The aim is to find, among 13 films with (11-20) faces, one with an ionisation energy of 5.647 eV, within 0.060 eV. Candidates are calculated one at a time with HSEsol in VASP 6.6.1. The crystal structures had been relaxed with r2SCAN before these calculations. For the candidates, earlier calculations provide the band gap listed here.

```
candidate          crystal structure             film  band gap (eV)
NaBeAs(11-20)               P6_3/mmc            9.6 Å           2.13
Si5Sn(11-20)                    P3m1  6.0 Å, H-capped           2.07
AlGa2In2P5(11-20)                R3m            7.9 Å           1.97
RbSbF6(11-20)                    R-3            3.9 Å           7.98
B3SbAs2(11-20)                  P3m1            7.0 Å           1.05
Al3As2P(11-20)                  P3m1            4.0 Å           2.82
AlGa4P5(11-20)                   R3m            3.8 Å           2.65
AlGeP(11-20)                    P3m1            3.9 Å           1.62
Si2Ge2SnC(11-20)                P3m1            7.6 Å           0.45
Al3AsPN(11-20)                  P3m1            5.5 Å           1.37
ScAl2InN4(11-20)                P3m1            5.0 Å           1.98
Pb2TeS(11-20)                   R-3m            6.7 Å           0.20
RbPb2AsBr2(11-20)              P-6m2            6.4 Å           1.07
```

Among films with (11-20) faces, a larger band gap has mostly gone with a higher ionisation energy in earlier results. The search uses this as a guide.

The search begins with RbPb2AsBr2(11-20), which gives 4.885 eV.

AlGa2In2P5(11-20) follows, as its band gap of 1.97 eV is larger and the last result was too low. The result is 5.849 eV.

Using a straight line through the last two results, the target band gap is about 1.78 eV. Among the remaining candidates AlGeP(11-20) is closest, at 1.62 eV, and yields 5.616 eV.

This matches the target of 5.647 eV within the tolerance, and after three runs the crystal sought has been found.